We want the pressure at which Ti (P6/mmm) has a mean nearest-neighbour distance of 2.615 Å. A deviation of up to 0.003 Å is acceptable. The calculations use PET-OMAD-S in UPET 0.3.1. Only the settings 0, 2, 4 and 8 GPa are open to us.

The starting point is 4 GPa. There the value is 2.639 Å. So far the value is too high. We know that pressure usually brings the atoms closer together. The search therefore moves to 8 GPa. The result is 2.613 Å. This falls within the tolerance. No further runs are needed.